## Matching a desired formation energy among crystals that contain zirconium

This search aims to find which of 10 crystals that contain zirconium reaches a formation energy of -1.3537 eV/atom, to within 0.0800 eV/atom. The calculations use MACE-MPA-0 in MACE, one crystal after another.

Each candidate's mean nearest-neighbour distance has been calculated before, and those values are collected below.

```
candidate	structure	mean nearest-neighbour distance (Å)
ZrHfTiSiO8	I-4	1.83
ZrHfNi8As4	Cmmm	2.43
ZrNbSiN	R3m	2.35
ZrTiN2O	Cc	1.97
ZrHfTi2S8	Pm	2.51
ZrTiSnPb3O9	Cm	2.07
Zr3RuW2Si3	Amm2	2.59
ZrTi3Si4	Cmc2_1	2.48
ZrHfGeSnO8	Pmmm	2.03
Zr3HfC2N2	Pmm2	2.28
```

Past results for crystals that contain zirconium suggest that a larger mean nearest-neighbour distance mostly comes with a higher formation energy. The search leans on that tendency when picking candidates.

For ZrNbSiN, the first crystal tried, the result is -0.8460 eV/atom.

That is too high, so the next candidate should have a smaller mean nearest-neighbour distance: ZrTiSnPb3O9, with 2.07 Å. It gives -2.1992 eV/atom.

Joining the last two results with a straight line points to a mean nearest-neighbour distance of about 2.24 Å. Among those still untried, Zr3HfC2N2 (2.28 Å) is nearest, and its result is -1.3763 eV/atom.

With that, the target of -1.3537 eV/atom is met within the tolerance, and the search has found its crystal after three runs.